This search looks for the share of Ba replaced by Ca at which the density of BaZrO3 (I4/mcm) equals 5.2 g/cm³, to within 0.1 g/cm³. All runs are done with LDA in SIESTA. Runs can only be done at 0, 25, 50, 75 and 100 %.

At 50 %, the first value is 5.6 g/cm³.

The value lies above the target. Since the direction is not yet known, a second run follows at 0 %. It gives 6.4 g/cm³.

Drawing a straight line through the last two results puts the target near 75 %. The next run is at 75 %, the nearest setting available, and gives 5.2 g/cm³.

This is within the tolerance. The search is complete.